Here there are 10 crystals that contain oxygen, and the goal is the one whose mean nearest-neighbour distance comes to 2.43 Å, within 0.02 Å. Each candidate is calculated separately with PET-OMAD-S+D3(BJ), using UPET.

For every candidate the mean atomic mass is already known, and here it is:

| candidate | structure | mean atomic mass (u) |
|---|---|---|
| Mg6ZnO7 | R-3m | 23.09 |
| SnSO | P-4m2 | 55.59 |
| GeSnO4 | I-4m2 | 42.56 |
| BiClO | Pnma | 86.81 |
| H2SeO3 | P1 | 21.50 |
| Ta3NbO10 | Amm2 | 56.84 |
| BaTi2PbO6 | Fm-3m | 53.63 |
| Li4VInO6 | Cm | 24.13 |
| TaAlPb2O6 | P4/mmm | 71.83 |
| Si3GeO8 | C2/m | 23.74 |

What guides the choice is a trend in earlier results for crystals that contain oxygen: where the mean atomic mass is higher, the mean nearest-neighbour distance is mostly larger too.

The first candidate is TaAlPb2O6, with a mean nearest-neighbour distance of 2.07 Å.

Since that is too low, BiClO, with a higher mean atomic mass of 86.81 u, is next. Result: 2.42 Å.

So the search stops here, since this crystal is the one we were after, found after two runs.